We want the lattice parameter c of CdS (wurtzite) to come to 6.745 Å, give or take 0.020 Å, by changing the share of Cd replaced by Zn. Each run is a calculation with Stillinger-Weber in LAMMPS. Only the following settings are available for runs: 0, 33.3, 66.7, 83.3 and 100 %.

At 83.3 %, the starting point, the result is 6.317 Å. The value is below the target. With only one run we do not yet know the direction, so we try 33.3 % and obtain 6.592 Å.

A straight line through the last two runs reaches the target at about 5 %. The nearest available setting is 0 %, which gives 6.737 Å. The value falls within the tolerance, so no further runs are needed. In all, the search took three runs.

Here is the full list of runs from this exercise, kept in the order of calculation.

| share replaced (%) | c (Å) |
|---|---|
| 83.3 | 6.317 |
| 33.3 | 6.592 |
| 0 | 6.737 |